# Finding the pressure at which SiGeO4 (Cmmm) reaches a set band gap

I want the pressure that brings the band gap of SiGeO4 (Cmmm) to 2.743 eV, within 0.020 eV, and I find it through PBEsol+D3 calculations in SIESTA 5.4.2. In this workflow I am limited to the settings 0, 1.5, 3 and 6 GPa.

My first run is at 0 GPa and gives 2.675 eV. Because the first run, at the end of the range, gave a value that was too low, I could only move in one direction. I chose 3 GPa and obtained 2.833 eV.

A straight line through the last two runs reaches the target at about 1.3 GPa. The nearest available setting is 1.5 GPa, which gives 2.755 eV. The value is within the tolerance, which completes the search in three runs.